Which of 14 crystals of space group R3 has a band gap of 2.6 eV, within 0.2 eV? Candidates were calculated one at a time with PBEsol in FLEUR. Before these calculations, the structures had been relaxed with PBE. The candidates, with their mean atomic mass as already known:

| candidate | mean atomic mass (u) |
|---|---|
| YAl3O6 | 27 |
| Y3ScO6 | 41 |
| Cd2GeSnO6 | 51 |
| Sc3GaO6 | 30 |
| MgZnGe2O6 | 33 |
| Ca2ZrHfS6 | 54 |
| Mn3CrGe4 | 63 |
| Ni4Si3Ge | 49 |
| LaY2ScO6 | 46 |
| TiFe2BiO6 | 46 |
| LaYCr2O6 | 43 |
| AlGaIn2O6 | 42 |
| ZrMn2SnO6 | 42 |
| KLiNb2O6 | 33 |

Among crystals of space group R3, earlier results had shown that the band gap was mostly smaller where the mean atomic mass was higher. The candidates were picked with this in mind. The first candidate was ZrMn2SnO6, with a band gap of 1.0 eV. The value was below the target. A lower mean atomic mass was needed, and MgZnGe2O6, at 33 u, gave 2.7 eV. Its result matched 2.6 eV within the tolerance, which made it the crystal looked for.